Calculations with PET-OMat-S in UPET 0.3.1, made for one candidate at a time, are to find which of 9 point defects in crystals that contain scandium has a defect formation energy of 8.77 eV, within 0.30 eV.

The table below lists the outward shift of the neighbours of each candidate, taken from calculations made earlier.

| candidate | crystal structure | defect | mean outward shift of neighbours (Å) |
|---|---|---|---|
| ScInN2 | R-3m | Sc vacancy, cell of 31 atoms | 0.1 |
| ScAl2GaO6 | R3 | Sc-on-Ga antisite, cell of 40 atoms | 0.1 |
| YScTa2O8 | P2 | Ta vacancy (site 2 of 2), cell of 23 atoms | 0.3 |
| ScIn3N4 | Pm-3m | Sc vacancy, cell of 31 atoms | 0.2 |
| Sc5Si3 | P6_3/mcm | Si vacancy, cell of 31 atoms | 0.0 |
| Sc2Ta2Al3 | P6/mmm | Ta-on-Al antisite, cell of 28 atoms | 0.0 |
| Sc2AlN3 | I4/mmm | Sc vacancy, cell of 29 atoms | 0.1 |
| ScAl2P3 | P-6m2 | Al vacancy, cell of 23 atoms | 0.0 |
| ScAl2GaN4 | Pm | N vacancy (next to 3 Al and 1 Ga), cell of 31 atoms | 0.0 |

Earlier results for point defects in crystals that contain scandium show that those with a larger outward shift of the neighbours mostly have a higher defect formation energy. This relation guides the choice among the candidates.

The first candidate is the Ta-on-Al antisite in Sc2Ta2Al3, whose defect formation energy comes out as 1.47 eV. The result is too low. The next candidate therefore has a larger outward shift of the neighbours: the Sc vacancy in ScInN2, at 0.1 Å, which gives 8.65 eV. The result agrees with 8.77 eV within the tolerance, which identifies this crystal as the one sought.